Sought: the biaxial strain in the (0001) plane at which Co2Ir (CdI2 type) has a density of 13.94 g/cm³, within 0.02 g/cm³. Calculated with PBEsol in VASP 6.6.1. Calculations can be run at 0, +0.8, +1.6 and +2.4 % only.

At 0 % the result is 14.42 g/cm³.

The current value is too high. It is known that stretching a crystal usually lowers its density. The next setting is therefore +0.8 %, giving 14.25 g/cm³.

A straight line through the last two runs reaches the target at about +2.26 %. The nearest available setting, +2.4 %, gives 13.93 g/cm³.

This meets the target within the tolerance. The search ends after three runs.